The question here is the share of In replaced by Al at which GaIn3N4 (Cm) attains a density of 6.00 g/cm³, within 0.10 g/cm³, and it is answered by calculations with PET-OMAD-S in UPET. Runs could be performed at 0, 33.3, 66.7 and 100 % and at no other settings.

At 66.7 %, the first run yields 5.14 g/cm³. Since the value is too low and a single run gives no direction, a second one follows at 0 %, yielding 6.76 g/cm³.

The last two runs, joined by a straight line, point to about 31 %. The closest available setting, 33.3 %, gives 6.06 g/cm³. Since this is within the tolerance of the target value, the search was complete after three runs.